Finding the share of B replaced by Al that gives BN (P-6m2) a chosen lattice parameter c

The target is a lattice parameter c of 6.490 Å for BN (P-6m2), within 0.030 Å, and the variable to adjust is the share of B replaced by Al. Each run was a calculation with rev-vdW-DF2 in VASP. The calculations were limited to the settings 0, 16.7, 66.7 and 83.3 %. Any answer therefore refers to one of these values rather than to a point in between.

Starting at 66.7 % gives a value of 5.901 Å. This is too low, and one run does not show which way to go, so a second run was made at 16.7 %. It gives 6.410 Å. Since the last step did not go far enough, the next run was at 0 %, further on. The result is 6.476 Å. The result at 0 %, 6.476 Å, meets the target of 6.490 Å, and the search was complete after three runs.